This search targets a mean nearest-neighbour distance of 1.781 Å (within 0.030 Å) among 8 crystals that contain silicon. I calculate candidates one by one with LAK in VASP 6.6.1.

Below, the candidates are listed with their mean atomic mass, which is already known.

```
candidate          mean atomic mass (u)
VSi2 (I4/mmm)                        36
W2MoSi5Ge (Cm)                       75
Si3GeO8 (C2/m)                       24
HfTaSiC (R3m)                       100
TiSi3O8 (C2/m)                       22
CoNiSiGe (Pmm2)                      55
Si7Ge (Pm)                           34
ZrCo6SiGe5 (P6mm)                    64
```

For crystals that contain silicon, earlier results indicate that the mean nearest-neighbour distance is mostly larger where the mean atomic mass is higher. This guides my choice. I start with HfTaSiC, whose mean nearest-neighbour distance comes out as 2.356 Å. With the result above the target, I move to CoNiSiGe, whose mean atomic mass of 55 u is lower. The calculation gives 2.372 Å. Contrary to the rule of thumb, CoNiSiGe lies further from the target, which shows that the mean atomic mass alone does not decide the outcome. Since the value is too high, the next candidate should have a lower mean atomic mass. I take TiSi3O8 (22 u), which yields 1.788 Å. This crystal matches the target of 1.781 Å within the tolerance, so it is the one I was looking for. The search took three runs.